## Searching crystals that contain antimony for a set mean nearest-neighbour distance

Of 11 crystals that contain antimony, we looked for one with a mean nearest-neighbour distance of 3.0296 Å to within 0.0200 Å, calculating the mean nearest-neighbour distance with LDA in CP2K 2026.2 for one candidate at a time. For guidance, the mean atomic mass was already available for every candidate, as listed.

```
candidate          mean atomic mass (u)
In4SbAs2P (P3m1)                     95
AlB3Sb4 (P-6m2)                      68
Al4InSb5 (R3m)                       83
SbAsI6 (R3)                         120
Al3InSb4 (Pmm2)                      85
In4SbAsP2 (Cm)                       90
BiSbTe2 (P3m1)                      146
GeSnSb2Te5 (Cm)                     119
Mg3Cu3Sb4 (P-43m)                    75
SnSb (Pmma)                         120
GeSnSb4Te5S3 (Cm)                   101
```

We relied on a trend seen earlier for crystals that contain antimony, where those with a higher mean atomic mass mostly also had a larger mean nearest-neighbour distance.

1. The mean nearest-neighbour distance of SbAsI6, the first candidate, was 2.8684 Å.
2. The value fell short of the target, so we moved to a higher mean atomic mass and took BiSbTe2 (146 u), which gave 3.0427 Å.

With this result the crystal was identified, and the search was complete.